Finding the strain along [001] under uniaxial stress that gives IrO2 (rutile) a chosen uniaxial stress

Which strain along [001] under uniaxial stress brings the uniaxial stress of IrO2 (rutile) to -7.47 GPa, give or take 1.00 GPa? Runs with optB88-vdW in VASP settle it. The available runs cover -3, -1.5, +1.5 and +3 % and nothing in between.

At -3 %, the first calculation yields -13.72 GPa.

So far the result is too low, and more stretching needs more tensile stress. That points the search toward +1.5 %, where the value becomes 7.30 GPa.

A linear estimate based on the last two runs lands at about -1.7 %, so the next run uses -1.5 %, the nearest available setting. It gives -7.06 GPa.

This result falls inside the tolerance, and the search stops here.

For reference, the runs appear below in the sequence in which they were made.

| strain (%) | uniaxial stress (GPa) |
|---|---|
| -3 | -13.72 |
| 1.5 | 7.30 |
| -1.5 | -7.06 |